Among 13 crystals that contain silicon, we seek one with an effective hole mass of 1.60 mₑ, allowing a deviation of 0.08 mₑ. Each candidate is calculated separately with GLLB-SC, using GPAW. The crystal structures used here had already been relaxed with r2SCAN before these calculations were run. The following table lists the candidates together with their band gap, which earlier calculations had already provided.

| candidate | band gap (eV) |
|---|---|
| TiSi2GeO8 (P-1) | 3.9 |
| Si3SnC2 (P321) | 1.4 |
| Hf2SiGeO8 (Cmm2) | 5.3 |
| TaAlSiGeO8 (I-4m2) | 6.4 |
| HfSiO4 (P-42_1m) | 6.1 |
| Si6SnC5 (P31m) | 1.3 |
| Si3Ge5Sn2 (Imm2) | 0.5 |
| Si10GeSn (Cm) | 0.8 |
| ZrSi3O8 (C2/m) | 6.1 |
| Si3SnO8 (C2/m) | 6.1 |
| HfTiSi2S8 (I-4m2) | 1.9 |
| TiSiS4 (I4_1/amd) | 1.7 |
| Si5Ge (Pmma) | 1.0 |

For crystals that contain silicon, earlier results show that the band gap and the effective hole mass mostly rise together, with a larger band gap usually meaning a larger effective hole mass. This pattern guided which candidates were tried.

A first calculation, for Si3Ge5Sn2, returns 0.09 mₑ. That result is too low, so the next candidate is a crystal with a larger band gap: Hf2SiGeO8, whose band gap is 5.3 eV. It gives 2.11 mₑ. According to a linear estimate based on the last two results, a band gap of about 4.1 eV should meet the target. Of the remaining candidates, TiSi2GeO8 lies closest at 3.9 eV, and the calculation returns 1.62 mₑ. This crystal is the one that was looked for, and the search stopped here.